The task is to find the biaxial strain in the (001) plane giving Si5C3 (P-43m) an in-plane stress of 8.478 GPa, to within 0.900 GPa. Runs are done with PBE in VASP. Calculations can be run at -3, -1.5, +1.5 and +3 % and at no other settings.

At +1.5 %, the first run gives 4.396 GPa.

So far the result is too low, and more stretching needs more tensile stress. The search therefore moves to +3 %, giving 8.366 GPa. The result meets the target of 8.478 GPa within tolerance, and the search is complete.